**Screening crystals of space group R-3m for a set mean nearest-neighbour distance**

Among 16 crystals of space group R-3m, we are looking for one whose mean nearest-neighbour distance is 2.20 Å, to within 0.04 Å. Each candidate is calculated in turn with LDA in GPAW. Here is the mean atomic mass of each candidate, known before the search begins.

\begin{tabular}{lr}
\hline
candidate & mean atomic mass (u) \\
\hline
Zn2TeSe & 84.3 \\
RbKSn2O3 & 58.6 \\
ZnCu & 64.5 \\
GeC & 42.3 \\
Ge5SnN8 & 42.4 \\
AlRu & 64.0 \\
GaAgO2 & 52.4 \\
Ba2PCl & 85.3 \\
GaInN2 & 53.1 \\
HfWC2 & 96.6 \\
NaInS2 & 50.5 \\
Sb2Se3 & 96.1 \\
KTlTeCl6 & 64.9 \\
KScO2 & 29.0 \\
RbLuO2 & 73.1 \\
ZrCl & 63.3 \\
\hline
\end{tabular}

We can use what earlier results tell us about crystals of space group R-3m. In these, the ones with a higher mean atomic mass mostly also have a larger mean nearest-neighbour distance, and this steers the search.

1. The first candidate is GaAgO2, and its mean nearest-neighbour distance comes out at 2.01 Å.
2. The value lies below the target, so we turn to ZrCl, whose mean atomic mass of 63.3 u is higher. It comes out at 2.58 Å.
3. A straight line through the last two results puts the target at a mean atomic mass of about 56.0 u. Of the candidates left, RbKSn2O3 comes nearest (58.6 u), and it gives 2.28 Å.
4. From a straight line through the previous two results, the target should sit at a mean atomic mass near 57.3 u. The best match left is GaInN2, whose mean atomic mass is 53.1 u, and it gives 2.17 Å.

This crystal matches the target of 2.20 Å, so the search ends after four runs.